### Screening crystals that contain tin by mean nearest-neighbour distance

To identify which of 13 crystals that contain tin has a mean nearest-neighbour distance of 2.574 Å within 0.040 Å, we calculate the candidates one at a time with MACE-MPA-0 in MACE 0.3.16.

The table below lists the mean atomic mass of each candidate, which is known beforehand.

| candidate | structure | mean atomic mass (u) |
|---|---|---|
| HfSn3Se8 | R-3m | 97.2 |
| Ba3Ti2SnO9 | Pmm2 | 51.4 |
| Ba3Sn2Te7 | I4/mmm | 128.6 |
| NdAu2Sn2 | I4/mmm | 155.1 |
| ZrSnS4 | Imma | 56.4 |
| SnPb4Te4S | C2/m | 149.0 |
| Sr3TiSnO7 | I4mm | 45.1 |
| GeSnTeS | R3m | 87.8 |
| Mg3SnO4 | Cm | 32.0 |
| SrMnSn2 | I4/mmm | 95.0 |
| CuAuPtSn | F-43m | 143.6 |
| Sn4PbS5 | I4/mmm | 84.2 |
| AlCu2Sn3 | Fmm2 | 85.0 |

In earlier results for crystals that contain tin, the mean nearest-neighbour distance is mostly larger where the mean atomic mass is higher. This guides which candidate we examine next.

1. For Ba3Sn2Te7, the first candidate, we obtain a mean nearest-neighbour distance of 3.077 Å.
2. Since the result is too high, the next candidate has a lower mean atomic mass. For Sn4PbS5 (84.2 u), we obtain 2.890 Å.
3. The value exceeds the target, and we choose Ba3Ti2SnO9, whose mean atomic mass is lower at 51.4 u. It gives 2.134 Å.
4. The last two results place the target at a mean atomic mass of about 70.5 u on a straight line. Nearest among the remaining crystals is ZrSnS4 (56.4 u), which gave 2.585 Å.

This crystal meets the requirement, and no further candidates need checking.